The task is to find the strain along the line at right angles to a shortest lattice vector under uniaxial stress at which W3MoS8 (single layer) has a mean nearest-neighbour distance of 2.4201 Å, within 0.0001 Å. The runs use GFN1-xTB in tblite 0.8.0. Only the following settings are available: -2, -1, 0, +1 and +2 %.

The first run is at +2 %. It gives 2.4208 Å. Because stretching a crystal usually moves its atoms apart and the current value is too high, the next setting to try is +1 %. This yields 2.4204 Å.

Draw a straight line through the last two results. It meets the target at roughly +0.3 %. Next run: 0 %, giving 2.4201 Å. The target was 2.4201 Å. This result is within the tolerance, so the search ends.